We look for the strain along [010] under uniaxial stress at which TiSnTe4 (P2/m) has a volume per atom of 28.77 Å³, within 0.03 Å³. The runs use PBE+D3(BJ) in VASP. Runs can be carried out at -2, -1, 0, +1 and +2 % and at no other setting.

The first run, at 0 %, gives 28.63 Å³. The value so far is too low. Since stretching a crystal usually gives it more volume, the next run uses +1 %. It gives 28.77 Å³. This meets the target 28.77 Å³ within the tolerance. The search ends, having taken two runs.